This search uses MS2 in VASP to calculate the maximum zone-centre phonon frequency without LO shift of 10 crystals of three elements, one at a time, until one comes to 130.34 cm⁻¹ within 30.00 cm⁻¹.

Here is the mean atomic mass of every candidate, which is known beforehand.

| candidate | structure | mean atomic mass (u) |
|---|---|---|
| Li2ZrN2 | P-3m1 | 27 |
| GeSnO4 | Cmmm | 43 |
| Bi2SeO2 | I4/mmm | 106 |
| KTlBr2 | P-3m1 | 101 |
| Li2HfN2 | P-3m1 | 44 |
| SnPbTe2 | R-3m | 145 |
| Ta2RuRe | Heusler | 162 |
| Rb2PtC2 | P-3m1 | 78 |
| V2RuRe | Heusler | 97 |
| ZrHfO4 | P-4m2 | 56 |

The choice is guided by a trend seen earlier for crystals of three elements: those with a higher mean atomic mass tend to have a lower maximum zone-centre phonon frequency without LO shift. The first candidate is ZrHfO4, with a maximum zone-centre phonon frequency without LO shift of 660.50 cm⁻¹. Above target. Next is KTlBr2, chosen for its higher mean atomic mass (101 u), and it gives 128.52 cm⁻¹. That is a match, which ends the search after two runs.